Here the question was which of 11 crystals that contain niobium reaches a band gap of 2.347 eV, to within 0.100 eV. The candidates were done one after another with BLYP in SIESTA.

From earlier calculations, the mean nearest-neighbour distance of each candidate is already known:

```
candidate	structure	mean nearest-neighbour distance (Å)
Ta4NbVN6	P3	2.10
AgNbO3	cubic perovskite	2.18
SrNb2C2	P2/m	2.26
Nb2O5	Pmmn	1.89
NbRe	Cmmm	2.79
NbMo	Cmmm	2.82
NaNbO3	R3c	2.02
Ca2NbSbO6	P4/mmm	2.23
Nb2O5	Pbam	1.88
LiNbO3	R3c	1.95
Ba2ScNbO6	Fm-3m	2.24
```

For crystals that contain niobium, earlier results suggest a trend: the mean nearest-neighbour distance and the band gap tend to move in opposite directions, so those with a larger mean nearest-neighbour distance mostly have a smaller band gap. This guides which one to pick.

For the first run I took Ca2NbSbO6, and the result is 0.000 eV. The value is too low. Going to a smaller mean nearest-neighbour distance leads to Nb2O5 (Pbam) at 1.88 Å, which gives 2.285 eV. This crystal is the answer, since its result is within the tolerance of the target.